**Crystals that contain aluminium with a given effective hole mass**

Which of 12 crystals that contain aluminium has an effective hole mass of 0.32 mₑ, within 0.02 mₑ? The effective hole mass is calculated for one candidate at a time with PBE+D3 in GPAW 26.7.0.

The minimum direct gap of each candidate, known from earlier calculations, is listed below.

```
candidate,minimum direct gap (eV)
GaAlP2 (P3m1),1.71
AlGa2InAs4 (Pm),0.40
AlGa2InP4 (P-4m2),1.37
GaAlN2 (P3m1),2.69
Al4SbAs3 (Amm2),0.79
AlGa2InAs4 (P-4m2),0.34
AlP (wurtzite),2.40
Al2InSb3 (P3m1),0.62
Al2InP3 (P3m1),1.86
Al3SbAs2 (P3m1),0.71
AlInO3 (R-3c),2.12
Al2InAs3 (P3m1),0.78
```

Earlier results for crystals that contain aluminium show that those with a larger minimum direct gap mostly have a larger effective hole mass, which guides the choice of candidates.

For GaAlN2, the first candidate, the effective hole mass comes out as 0.64 mₑ.

To lower the result, Al2InP3, with a smaller minimum direct gap of 1.86 eV, is calculated next: 0.31 mₑ.

It is thus the crystal sought, found after two runs.